The question is which pressure gives Sr2ScS3F (I4mm) a volume per atom of 24.0 Å³, within 0.1 Å³. It was answered by calculations with SevenNet-0 in SevenNet. Bear in mind that we can only look at 0, 1.5, 3 and 4.5 GPa, since those are the settings for which runs can be done here.

Starting from 0 GPa, the first result is 24.6 Å³.

The value so far is too high. Since pressure lowers the volume per atom, the next setting to try is 3 GPa, which gives 23.4 Å³.

A straight-line estimate through the last two runs lands at about 1.5 GPa. Since 1.5 GPa is the nearest available setting, that was run next, giving 24.0 Å³.

At 1.5 GPa the result is 24.0 Å³, close enough to 24.0 Å³. The search took three runs.

The following table gathers the runs described above, listed in the sequence in which they were made.

| pressure (GPa) | volume per atom (Å³) |
|---|---|
| 0 | 24.6 |
| 3 | 23.4 |
| 1.5 | 24.0 |